The question is which of 11 films with (10-10) faces that contain ruthenium has a surface energy of 1.537 J/m², within 0.050 J/m². The surface energy is calculated with PET-OMat-S in UPET, one candidate at a time. The following values of the mean nearest-neighbour distance were calculated earlier. There is one per candidate.

| candidate | crystal structure | film | mean nearest-neighbour distance (Å) |
|---|---|---|---|
| RuMoP(10-10) | P-62m | 15.7 Å | 2.352 |
| RuRe(10-10) | P-3m1 | 9.5 Å | 2.650 |
| Ni2RuSi6(10-10) | P-3m1 | 10.0 Å | 2.334 |
| Al2Ru(10-10) | CdI2 type | 9.9 Å | 2.523 |
| TiNbAl2Ru4(10-10) | R-3m | 3.7 Å | 2.475 |
| IrRu(10-10) | P-3m1 | 4.7 Å | 2.607 |
| TiNb3Al2Ru6(10-10) | P-3m1 | 7.5 Å | 2.570 |
| Co3IrRu2(10-10) | P-3m1 | 9.1 Å | 2.484 |
| ZrRuAs(10-10) | P-62m | 11.3 Å | 2.590 |
| Ru(10-10) | hcp | 9.3 Å | 2.632 |
| NiRuSi(10-10) | P-62m | 17.3 Å | 2.400 |

Earlier results for films with (10-10) faces that contain ruthenium show a trend. Those with a larger mean nearest-neighbour distance mostly have a higher surface energy. This trend guides the choice of candidates. The first crystal tried is ZrRuAs(10-10), with a surface energy of 1.834 J/m². The last result is too high. A smaller mean nearest-neighbour distance should help, so Al2Ru(10-10) (2.523 Å) is calculated. It gives 1.519 J/m². This crystal is the one that was searched for.